Among 10 crystals of two elements, one is wanted with a band gap of 2.0 eV, give or take 0.1 eV. The band gap comes from G0W0@PBE calculations in VASP 6.6.1, run for one candidate at a time. The structures used here come from an earlier relaxation with r2SCAN+rVV10. Each candidate's mean atomic mass is already available, as listed here.

```
candidate	mean atomic mass (u)
AlN (P6_3/mmc)	20.5
GeO (P4/nmm)	44.3
GaN (P6_3/mmc)	41.9
SiH (P-3m1)	14.5
BAs (zinc blende)	42.9
GeSe (Pnma)	75.8
GeH (P-3m1)	36.8
PbSe (rock salt)	143.1
TlI (P6_3/mmc)	165.6
PbTe (Cmcm)	167.4
```

Among crystals of two elements, a higher mean atomic mass has mostly gone with a smaller band gap in earlier results. That is a useful guide for picking the next candidate.

1. The first crystal calculated is AlN. Its band gap is 3.4 eV.
2. Too high. Moving to a higher mean atomic mass, the next choice is PbSe (143.1 u), which yields 0.7 eV.
3. Drawing a straight line through the two latest results, the target should lie near a mean atomic mass of 84.1 u. The closest remaining candidate is GeSe (75.8 u), which yields 1.2 eV.
4. That is below the target. Next comes GeH, with a lower mean atomic mass of 36.8 u, and it gives 2.0 eV.

That is close enough to 2.0 eV, which makes this the crystal the search was after.